One candidate at a time, optB86b-vdW calculations in VASP give the minimum direct gap of 9 crystals that contain germanium until one reaches 1.124 eV, within 0.070 eV. Known in advance, the mean atomic mass of each candidate is listed below:

```
candidate  structure  mean atomic mass (u)
Zr2SiGeO8       Cmm2                  34.3
Si2Ge           C2/m                  42.9
SiGe2          P-3m1                  57.8
MgGeAs2        I-42d                  61.7
Li2GeN2       I4/mmm                  22.9
GeC         P6_3/mmc                  42.3
Ge2Sb2Te5      P-3m1                 114.1
GeS              R3m                  52.3
Si3Ge            R3m                  39.2
```

In earlier results on crystals that contain germanium, mean atomic masses and minimum direct gaps mostly move in opposite directions: a higher mean atomic mass, a smaller minimum direct gap. That guides the choice. Starting with Ge2Sb2Te5 gives 0.281 eV. To bring the value up, the next candidate has a lower mean atomic mass: MgGeAs2 (61.7 u). It returns 0.565 eV. The last result is below the target, so the search moves to a lower mean atomic mass. GeC, with 42.3 u, gives 1.277 eV. A straight line through the last two results puts the target at a mean atomic mass of about 46.5 u. Closest among those left is Si2Ge (42.9 u), which gives 1.067 eV. That matches 1.124 eV within the tolerance, so this is the crystal.